The lattice parameter a of Cs2LiLaCl6 (Fm-3m) depends on the share of Cs replaced by K. We look for the share of Cs replaced by K that gives 7.5637 Å, within 0.0070 Å. For this we run PBE calculations in VASP. The runs are limited to 0, 25, 50, 75 and 100 %.

A first run at 0 % gives 7.6666 Å. The first run used the setting at one end of the range, and its result was too high. Only settings on one side of it are left. The next run uses 25 %. It gives 7.6322 Å. A linear estimate from the last two runs points to about 75 %. We take the nearest setting, 75 %. The result is 7.5623 Å. The tolerance is met. The search took three runs in total.